Our task is to find, among 11 films that contain silicon, a crystal with an ionisation energy of 5.5 eV, within 0.2 eV. Each candidate gets its own LDA calculation in SIESTA. Before these calculations, we relax the crystal structures with a different method, r2SCAN. From earlier calculations we already have the band gap of each candidate, and we put them in a table.

| candidate | crystal structure | film | band gap (eV) |
|---|---|---|---|
| Si5Sn(010) | Imm2 | 11.9 Å, H-capped | 0.554 |
| SiGe(10-10) | wurtzite | 10.2 Å, H-capped | 0.835 |
| CuSiAsS(11-20) | R3m | 9.4 Å | 0.339 |
| NaLiSiH6(110) | F-43m | 10.0 Å | 1.527 |
| SiO2(100) | rutile | 6.3 Å | 4.651 |
| Si3Sn(001) | Cmcm | 4.0 Å, H-capped | 2.013 |
| ZnSiN2(100) | Pna2_1 | 13.1 Å | 2.189 |
| Zn2SiO4(010) | Pbam | 14.0 Å | 2.248 |
| SiC(100) | C2/m | 19.9 Å | 0.569 |
| SnSiO4(110) | C222_1 | 10.2 Å | 2.450 |
| CaLi2SiO4(100) | I-42m | 7.6 Å | 3.547 |

For films that contain silicon, earlier results tell us something useful: when the band gap is larger, the ionisation energy is mostly higher too. So we let the band gap steer the search.

1. We try SiGe(10-10) first and find 4.5 eV.
2. The result is below the target, so we go for a larger band gap. With NaLiSiH6(110), at 1.527 eV, we get 4.7 eV.
3. If we draw a straight line through the last two points, the target sits near a band gap of 4.295 eV. The closest remaining candidate is SiO2(100), at 4.651 eV, and it gives 9.0 eV.
4. A straight line through the last two results aims at a band gap near 2.108 eV. So we run ZnSiN2(100), whose band gap of 2.189 eV is the closest left, and get 5.6 eV.

So this is the crystal we are looking for, and we stop after four runs.